### Screening crystals that contain germanium by minimum direct gap

Goal: a minimum direct gap of 1.88 eV, to within 0.08 eV. The candidates are 11 crystals that contain germanium. PBE+D3 calculations in CP2K are run for one at a time. We start from earlier calculations. They give the following mean nearest-neighbour distance for the candidates.

| candidate | structure | mean nearest-neighbour distance (Å) |
|---|---|---|
| Ge3N4 | P6_3/m | 1.85 |
| Si3GeO8 | C2 | 1.64 |
| GeO2 | P6_222 | 1.75 |
| Si3Ge3N8 | P-6 | 1.77 |
| Ge2N2O | Imm2 | 1.81 |
| Si3Ge3N8 | R3 | 1.77 |
| ZnGeO3 | R3c | 1.92 |
| PbGeO3 | R32 | 2.07 |
| Ge2CO2 | I-4m2 | 1.86 |
| Si2GeSnO8 | Pmmm | 1.84 |
| In2GeSnO6 | R3 | 2.03 |

The choice is guided by earlier results. In crystals that contain germanium, a larger mean nearest-neighbour distance mostly comes with a smaller minimum direct gap. The search begins with GeO2. It gives 2.96 eV. The value is above the target. Next is Ge2CO2, with a larger mean nearest-neighbour distance of 1.86 Å. It gives 1.38 eV. By a straight line through the last two points, the target needs a mean nearest-neighbour distance near 1.83 Å. Si2GeSnO8 is closest, at 1.84 Å, and gives 1.90 eV. It meets the tolerance. This crystal is the answer, found after three runs.